I ask at which strain along [010] under uniaxial stress the density of Mn5B2 (C2/c) reaches 7.68 g/cm³, within 0.01 g/cm³, and answer this with PBEsol calculations in the unnamed code. I could only run calculations at 0, +1, +2 and +3 %, so the answer is restricted to these settings.

At 0 %, the first calculation yields 7.74 g/cm³.
At this point my result was too high. It is known that stretching a crystal usually lowers its density, so the next setting I chose was +2 %, and it yielded 7.68 g/cm³.
This matches the target of 7.68 g/cm³ within the tolerance, so I stopped the search after two runs.